Finding the biaxial strain in the (0001) plane that gives ZnGaAsS (R3m) a target in-plane stress

Which biaxial strain in the (0001) plane brings the in-plane stress of ZnGaAsS (R3m) to -2.7 GPa, within 0.3 GPa? Calculations with PBEsol in Quantum ESPRESSO 7.5 can answer this. Please keep in mind that only -1.6, -0.8, +0.8 and +1.6 % can be computed. Intermediate settings are not accessible.

At +0.8 %, the calculation gives 1.2 GPa. Because more stretching needs more tensile stress, and the current value is too high, the appropriate next step is -0.8 %. The run there gives -1.3 GPa. A straight line through the last two runs reaches the target at about -1.70 %. The nearest available setting is -1.6 %, which gave -2.7 GPa. With the result inside the tolerance, the search stops at this point.